Crystals that contain indium screened for a given minimum direct gap

Which of 12 crystals that contain indium has a minimum direct gap of 0.953 eV, within 0.050 eV? Candidates were calculated one at a time with rSCAN in VASP 6.6.1. Relaxation of the structures had been done with r2SCAN, ahead of the calculations listed here. Known values of the mean atomic mass for the candidates were as follows:

```
candidate,mean atomic mass (u)
InBP2 (R3m),46.89
In3SbP2 (Imm2),88.03
Y2ScIn3N6 (C2),54.27
AlIn2Sb3 (I-4m2),103.65
Sc5InN6 (Cm),35.30
GaIn3Cd2O8 (R-3m),54.79
InAlSb2 (P3m1),96.33
InCu7O4 (C2/m),51.97
AlGa2InAs4 (Cm),72.62
In6SbAsP4 (C222),84.12
InCd2AgSe4 (I-42m),95.42
Sc3In2N5 (Immm),43.45
```

Among crystals that contain indium, earlier results had shown that the minimum direct gap was mostly smaller where the mean atomic mass was higher. The candidates were picked with this in mind.

The calculation for In3SbP2, taken first, gave 0.284 eV.

Being too low, the result pointed to a lower mean atomic mass. GaIn3Cd2O8 (54.79 u) was calculated next and gave 1.568 eV.

A straight line through the last two results put the target at a mean atomic mass of about 70.71 u. Of the candidates left, AlGa2InAs4 came nearest, at 72.62 u, and gave 0.596 eV.

The search ended without a match. From the results so far and the rule that guided the search, the wanted crystal was expected to have a mean atomic mass between 54.79 u and 72.62 u, but none of the untried candidates fell in that range. The closest result was that of AlGa2InAs4, at 0.596 eV.